I search for the share of Ag replaced by Cu at which the Debye temperature of ScAg (CsCl type) comes to 365 K, accepting a deviation of 4 K. Each run is a PBEsol calculation in VASP. The settings available to me are 25, 50, 75 and 100 %, and nothing in between.

My first calculation is at 75 %, and the result is 339 K. The result falls short of the target. I do not yet know the direction, so I try 100 % next, giving 368 K.

The result lies within the tolerance, and I end the search. If I interpolate between the runs, the value 365 K falls at about 97.4 %.